Looking among films that contain nickel for a given maximum atomic spin moment

Target: a maximum atomic spin moment of 0.85 μB (tolerance 0.10 μB) among 16 films that contain nickel. I run PBEsol in VASP on one candidate after another. For each candidate the density of states near the Fermi level is already known from earlier calculations, as follows.

| candidate | crystal structure | film | DOS within 0.2 eV of the Fermi level (states/eV per atom) |
|---|---|---|---|
| Fe2CoNi(110) | P4/mmm | 6.1 Å | 0.961 |
| Ni6Pt(11-20) | R-3m | 5.1 Å | 1.986 |
| NiAu(001) | C2/m | 12.9 Å | 1.242 |
| Fe2Ni(110) | Cmme | 5.8 Å | 1.131 |
| CoNi2Cu(001) | – | 8 Å, Co at the surface | 1.462 |
| FeNiB(110) | Fmmm | 5.3 Å | 0.766 |
| CoNiPt(0001) | – | 12 Å, Pt at the surface | 1.146 |
| MnNiSb(110) | half-Heusler | 8.2 Å | 0.374 |
| Fe3NiPdPt(010) | Amm2 | 3.7 Å | 0.870 |
| MnFeNiPd(110) | Pmm2 | 6.4 Å | 0.882 |
| VNiP(110) | half-Heusler | 9.5 Å | 1.188 |
| Co2Ni3(001) | Immm | 18.4 Å | 1.238 |
| CoNi3(0001) | P6_3/mmc | 4.0 Å | 1.553 |
| Co3Ni(110) | P4/mmm | 5.2 Å | 1.477 |
| CoNi2Pt3(110) | P4/mmm | 5.7 Å | 1.639 |
| NiPd(10-10) | R-3m | 3.8 Å | 1.765 |

For films that contain nickel, earlier results suggest that the maximum atomic spin moment is mostly smaller where the density of states near the Fermi level is higher. I pick candidates on that basis. I start with CoNi2Pt3(110): 2.02 μB. The result is too high. Next is Ni6Pt(11-20), with a density of states near the Fermi level of 1.986 states/eV per atom, which is higher. It gives 0.80 μB. This is the crystal sought. Search finished after two runs.